Selecting from crystals that contain germanium by band gap

Which of 13 crystals that contain germanium has a band gap of 2.622 eV, within 0.100 eV? The band gap is calculated with RPBE in Quantum ESPRESSO 7.5, one candidate at a time. Before these calculations, each structure was relaxed with PBE.

Known mean atomic masses of the candidates:

| candidate | structure | mean atomic mass (u) |
|---|---|---|
| Si3Ge | C2/m | 39.22 |
| TiGeAs2O | P2_1 | 57.27 |
| CoPd3Si2Ge2 | Pm | 72.45 |
| Lu2Ru2SiGe | Pmn2_1 | 108.80 |
| TiCoGe | P-62m | 59.81 |
| NiPdGe2 | Pmn2_1 | 77.59 |
| Hf2Si4GeSnO16 | P-4m2 | 38.19 |
| GePb3S4 | P4/mmm | 102.81 |
| AuGe2Pb2 | Aea2 | 151.33 |
| Ti3GeAs4O2 | P1 | 54.79 |
| GeO2 | I-4m2 | 34.88 |
| SiGeO4 | P2_1/c | 27.45 |
| Zr2SiGeO8 | Cmm2 | 34.26 |

Among crystals that contain germanium, a higher mean atomic mass has mostly gone with a smaller band gap in earlier results, and the choice follows this.

The search starts with SiGeO4, which gives 2.797 eV. The result exceeds the target, so the search moves to a higher mean atomic mass: Zr2SiGeO8 (34.26 u) yields 2.604 eV. With this result the search is complete: this crystal meets 2.622 eV.